## Young's modulus of crystals that contain germanium: locating a target value

Search among 11 crystals that contain germanium for a Young's modulus of 229.67 GPa, within 7.00 GPa. Each candidate is calculated separately with SevenNet-0, using SevenNet 0.13.0.

The following table lists the formation energy of each candidate, known from earlier calculations.

\begin{tabular}{lr}
\hline
candidate & formation energy (eV/atom) \\
\hline
Si3GeSn2 (P3m1) & 0.129 \\
Si6GeSnO16 (C2) & -2.503 \\
Ni3IrSi3Ge (Pm) & -0.503 \\
La4InGe4Sn (P4/m) & -0.830 \\
CoNiSiGe (P2\_1/m) & -0.402 \\
Zr2GeO6 (P-3m1) & -2.541 \\
Pt2SiGe (Pmn2\_1) & -0.609 \\
ZrHfSiGeO8 (I-4m2) & -2.867 \\
ZrHfGe2 (P4/mmm) & -0.669 \\
Mg4Si2GeSnN8 (P1) & -0.842 \\
SiGe2SnO8 (P2/m) & -1.845 \\
\hline
\end{tabular}

Within crystals that contain germanium, earlier results show that candidates with a higher formation energy mostly have a lower Young's modulus. The next candidate is chosen accordingly.

La4InGe4Sn is calculated first and gives 46.06 GPa. Since the value is below the target, we move to a lower formation energy and take Zr2GeO6, whose formation energy is −2.541 eV/atom. The result is 206.03 GPa. A straight line through the last two results puts the target at a formation energy of about −2.794 eV/atom. Of the remaining candidates, ZrHfSiGeO8 comes nearest (−2.867 eV/atom). It gives 225.03 GPa. This is the crystal that was looked for. The search took three runs.